At which share of W replaced by Nb does the formation energy of W4TeSe4S3 (Cm) come to -0.9341 eV/atom, within 0.0200 eV/atom? Calculations with rev-vdW-DF2 in Quantum ESPRESSO 7.5 answer this. At present, the runs are limited to 0, 25, 50, 75 and 100 %.

A first calculation at 75 % yields -0.8573 eV/atom. The value is above the target. With only one run, the direction is not yet known, so 25 % is tried next and gives -0.6986 eV/atom. Following a straight line through the last two points, the target should be reached near 99 %. At 100 %, the closest available setting, the result is -0.9342 eV/atom. This is within the tolerance, so the search ends here.